Locating the strain along [11-20] under uniaxial stress at which MgCd2AsP (P3m1) attains a given volume per atom

For MgCd2AsP (P3m1), the question is which strain along [11-20] under uniaxial stress brings the volume per atom to 22.060 Å³, within 0.020 Å³. This is answered by calculations with PBE in Quantum ESPRESSO 7.5. Runs are limited to 0, +1.2, +2.4 and +3.6 %, and no intermediate settings are available.

We begin at 0 %, which gives 21.976 Å³. So far the value is too low. It is known that stretching a crystal usually gives it more volume. The search therefore moves to +2.4 %, which gives 22.154 Å³. The last two results define a straight line that meets the target at about +1.1 %. At +1.2 %, the nearest setting available, the value is 22.050 Å³. The target value is thus reached within the tolerance, and the search ends at this point.